Using PET-OMAD-S+D3(BJ) in UPET, candidates among 12 crystals that contain carbon are calculated one by one until one has a longitudinal speed of sound within 0.10 km/s of 11.04 km/s.

For each candidate, earlier calculations provide the volume per atom:

```
candidate       volume per atom (Å³)
Si7SnC8 (R3m)                  10.80
Si7SnC8 (Pm)                   10.79
Si4GeC5 (R3m)                  10.46
ZrSiC2 (R3m)                   12.94
GeSn5C6 (P31m)                 14.90
ZrSi7C8 (Pm)                   10.84
Si4SnC5 (R3m)                  11.20
Si7PbC8 (Pm)                   10.98
TiSiC2 (P3m1)                  11.36
Ge5SnC6 (P31m)                 12.28
Si7GeC8 (Pm)                   10.35
HfSi7C8 (Pm)                   10.80
```

Among crystals that contain carbon, a larger volume per atom has mostly gone with a lower longitudinal speed of sound in earlier results, so the search uses this as a guide. First comes ZrSi7C8. Its longitudinal speed of sound is 9.96 km/s. Below the target: a smaller volume per atom is needed, and Si7GeC8, at 10.35 Å³, gives 11.06 km/s. The calculation for Si7GeC8 gives 11.06 km/s, which meets the target. In total, two runs were made.